This search looks for the biaxial strain in the (0001) plane at which LaGaO3 (R-3c) reaches a minimum direct gap of 3.4 eV, within 0.1 eV. I ran the calculations with WC in FLEUR. The geometries come from a prior relaxation with PBE. I can only run calculations at the following settings: -1.2, 0, +1.2 and +2.4 %.

I began with a run at +2.4 %, which gave 2.8 eV. I started at the end of the available range and got a value that was too low. That leaves only the settings on one side, and I continued with +1.2 %, which gave 3.1 eV.

From a straight line through the last two runs I expected the target near 0.0 %. The run at 0 %, the nearest setting, gave 3.4 eV. The result lies within the tolerance of the target, so no further runs are needed.